This section shows how to search a set of 11 crystals of space group Cm for a band gap of 3.85 eV, within 0.10 eV. The band gap of each candidate is calculated in turn with PBE in CP2K. The crystal structures used here had previously been relaxed with r2SCAN.

To guide the search we use the mean atomic mass, which is known for each candidate and shown in the following table.

\begin{tabular}{lr}
\hline
candidate & mean atomic mass (u) \\
\hline
CdSiO3 & 38 \\
Ga6As3P2N & 60 \\
ZrHf2TiO8 & 52 \\
W3Si5Ge & 85 \\
Ti4Al3Mo & 46 \\
Al5In2As6P & 60 \\
MgZnCdO3 & 42 \\
Ta3Nb4VC6N2 & 67 \\
Y2AlBN4 & 34 \\
YAl4InN6 & 33 \\
LaSc5Al2O12 & 30 \\
\hline
\end{tabular}

To choose among the candidates, we can draw on earlier results for crystals of space group Cm. In these, crystals with a higher mean atomic mass mostly have a smaller band gap.

Our starting candidate is CdSiO3, whose band gap is found to be 0.00 eV. Since the value is too low, the next candidate should have a lower mean atomic mass. We take LaSc5Al2O12 (30 u) and find 3.87 eV. This crystal meets the target within the tolerance, which concludes the search.